## Searching films with (11-20) faces for a target net spin moment per atom

Which of 10 films with (11-20) faces has a net spin moment per atom of 1.084 μB, within 0.050 μB? We calculate the net spin moment per atom one candidate at a time with PBE in GPAW.

Here is the mean nearest-neighbour distance of each candidate, as found in earlier calculations.

| candidate | crystal structure | film | mean nearest-neighbour distance (Å) |
|---|---|---|---|
| CrAgSe2(11-20) | R3m | 3.8 Å | 2.47 |
| Fe2TeSe(11-20) | P-6m2 | 6.0 Å | 2.35 |
| MnNiGe(11-20) | P6_3/mmc | 8.2 Å | 2.44 |
| CrAuO2(11-20) | R-3m | 7.6 Å | 1.99 |
| TaFeN2(11-20) | P-6m2 | 4.4 Å | 2.01 |
| LiCrSeS(11-20) | R3m | 7.2 Å | 2.37 |
| FeSe(11-20) | NiAs type | 3.8 Å | 2.52 |
| MnCrTe2(11-20) | R3m | 6.6 Å | 2.66 |
| CrSb(11-20) | NiAs type | 8.0 Å | 2.69 |
| V3Cr2B10(11-20) | – | 8 Å, Cr at the surface | 1.90 |

For films with (11-20) faces, earlier results suggest a simple guide: a larger mean nearest-neighbour distance usually comes with a larger net spin moment per atom. For CrAuO2(11-20), the first candidate, we obtain 0.750 μB. With the result below the target, the next choice is Fe2TeSe(11-20), which has a larger mean nearest-neighbour distance of 2.35 Å. Its result is 1.113 μB. That meets the target of 1.084 μB, and this crystal is the one we were after.